To find a maximum zone-centre phonon frequency without LO shift of 257.14 cm⁻¹ within 10.00 cm⁻¹ among 11 crystals that contain yttrium, the candidates are calculated one by one with SevenNet-l3i5+D3(BJ) in SevenNet 0.13.0. Earlier calculations provide the volume per atom for all candidates. These values are collected below.

```
candidate         volume per atom (Å³)
NdLu2YO6 (R32)                  14.047
YScTa2O8 (C2)                   11.740
LaYSc2O6 (R32)                  12.927
Y2Sc3AlN6 (Cm)                  11.945
YTaIBr7 (P1)                    33.400
YAlO3 (R32)                     11.445
YScF6 (P-3m1)                   13.533
KYI2F2 (R3m)                    27.259
Lu2YTiO6 (R32)                  13.387
YTaO4 (P-4m2)                   11.344
YScAl2O6 (P-3m1)                11.106
```

Among crystals that contain yttrium, a larger volume per atom mostly goes with a smaller value of maximum zone-centre phonon frequency without LO shift, according to earlier results. The search makes use of this.

The search starts with YScTa2O8, whose maximum zone-centre phonon frequency without LO shift comes out as 801.13 cm⁻¹. The result lies above the target. The search therefore moves to YTaIBr7, whose volume per atom is larger at 33.400 Å³, and obtains 253.13 cm⁻¹. The search ends with YTaIBr7, whose value of 253.13 cm⁻¹ meets the target after two runs.